# Picking a candidate from crystals that contain gallium by shear modulus

Which of these 16 crystals that contain gallium has a shear modulus of 68.0 GPa, to within 4.0 GPa? We find out by calculating candidates one after another with PET-OMat-S in UPET 0.3.1.

The volume per atom for each candidate is already known from earlier calculations:

```
candidate,structure,volume per atom (Å³)
AlGa2BSb4,R3m,27.1
ScAlGa2N4,R3m,9.9
NaGaS2,I4/mcm,20.8
GaIn2SbAs2,Imm2,29.7
AlGa2PN2,I-4m2,13.9
YSc6GaN8,C2/m,11.8
ScZr5GaTe2,Amm2,21.9
SrGaAg2,R-3m,25.2
Ga2In2SbAs3,Pm,28.2
GaIn5As6,Cm,28.6
GaCu2Ag3Pd2,Pmmm,15.3
AlGa10InSb8As4,P1,28.3
GaB2PN2,P3m1,9.9
Ga3InBAs5,R3m,22.9
AlGa4B3As4N4,P3m1,14.1
Al3Ga3AsN5,Cm,12.8
```

Within crystals that contain gallium, the shear modulus is mostly lower when the volume per atom is larger, based on earlier results. We lean on that here.

We start with GaIn2SbAs2. Its shear modulus is 26.1 GPa. That is too low, so we move to a crystal with a smaller volume per atom: NaGaS2, at 20.8 Å³. It gives 13.5 GPa. The result for NaGaS2 moved away from the target, against the rule of thumb, so volume per atom is clearly not the whole story. We carry on. Since the value is too low, we try ScAlGa2N4, which has a smaller volume per atom of 9.9 Å³. Result: 128.9 GPa. A linear estimate from the last two points lands at about 15.7 Å³ for volume per atom. The closest remaining candidate is GaCu2Ag3Pd2 (15.3 Å³), which gives 35.5 GPa. The straight line through the two most recent results hits the target at about 13.4 Å³ in volume per atom. Nearest remaining is AlGa2PN2, at 13.9 Å³, giving 70.1 GPa. This one is within tolerance: AlGa2PN2 comes out at 70.1 GPa against a target of 68.0 GPa, found in five runs.